Calculations with PBE in GPAW are run on one candidate at a time to find which of 16 crystals that contain selenium has a minimum direct gap of 1.338 eV, within 0.070 eV. The geometries come from an earlier relaxation with PBEsol and were kept as they were for the present calculations.

The following table lists the candidates together with their mean atomic masses, which were available beforehand.

```
candidate           mean atomic mass (u)
Cd3SeS2 (P31m)                        80
Cd2TeSe (P3m1)                       108
MgCdSe2 (P3m1)                        74
Pb2SeS (P2/m)                        131
CaCu2SnSe4 (I-42m)                    75
MgGa2Se2S2 (C2)                       55
Ga2HgSe4 (I-4)                        94
ZnSe (wurtzite)                       72
TaCu3Se3S (R3m)                       80
Pb3TeSe2 (P2_1/m)                    151
Mg5Cd3Se8 (P222)                      68
Y2MgSe4 (spinel)                      74
Cd3Te2Se (I-4m2)                     112
Zn4TeSe3 (Cm)                         78
MgZnSe2 (P3m1)                        62
Pb6SeS5 (C2/m)                       124
```

The choice of candidates followed a trend seen in earlier results for crystals that contain selenium, where a higher mean atomic mass mostly comes with a smaller minimum direct gap.

The first candidate is Mg5Cd3Se8, which gives 1.791 eV.

The result is too high. A crystal with a higher mean atomic mass is chosen next, namely Cd3SeS2, with 80 u, and the calculation gives 0.947 eV.

Being below the target, this calls for a lower mean atomic mass. The next candidate is therefore ZnSe, whose mean atomic mass of 72 u leads to 1.419 eV.

Since the value lies above the target, the search moves to a higher mean atomic mass and takes CaCu2SnSe4 (75 u), which yields 0.361 eV.

Since the value lies below the target, the search moves to a lower mean atomic mass and takes MgCdSe2 (74 u), which yields 1.387 eV.

This crystal is therefore the one the search was looking for, found after five runs.